**Finding a target lattice parameter a among crystals with the wurtzite structure**

PW91 calculations in SIESTA 5.4.2 are used to find, among 9 crystals with the wurtzite structure, one with a lattice parameter a of 3.3540 Å. A result within 0.0500 Å counts as a match. Candidates are calculated one by one.

The mean atomic mass is available for all candidates before the search. The list follows.

```
candidate	mean atomic mass (u)
MgO	20
AlN	20
VN	32
ZnTe	96
ZnO	41
HgSe	140
SiSn	73
GaSb	96
BP	21
```

For crystals with the wurtzite structure, the mean atomic mass and the lattice parameter a mostly rise together. Earlier results show this. The choice of the next candidate follows it. Starting with HgSe gives 4.4120 Å. Above the target. The search turns to SiSn, whose mean atomic mass is 73 u, a lower value. Its result is 4.2993 Å. The result is above the target. The next candidate should have a lower mean atomic mass. MgO, at 20 u, gives 3.3597 Å. That is close enough to 3.3540 Å. This crystal is the one looked for.